The question here is at which number of layers the minimum direct gap of AlSe (C2/m) reaches 3.35 eV, within 0.02 eV, and we answer it with HSE06@PBE calculations in GPAW. The geometries used here come from an earlier relaxation with r2SCAN+D3(BJ). Keep in mind, though, that runs are possible at 1, 2, 3 and 5 layers and nowhere in between.

The first run is at 5 layers, and it comes out at 2.87 eV.

An extreme setting was tried first, and its value is too low. The search therefore moves to the remaining side, starting with 2 layers, which yields 3.10 eV.

That moved the right way but not far enough, so we go further, to 1 layer, and get 3.35 eV.

That is close enough, and with three runs made the search is finished.

To keep track of everything, the table below collects every run described above, in the order it was made.

```json
[
  {"layers": 5, "minimum direct gap (eV)": 2.87},
  {"layers": 2, "minimum direct gap (eV)": 3.10},
  {"layers": 1, "minimum direct gap (eV)": 3.35}
]
```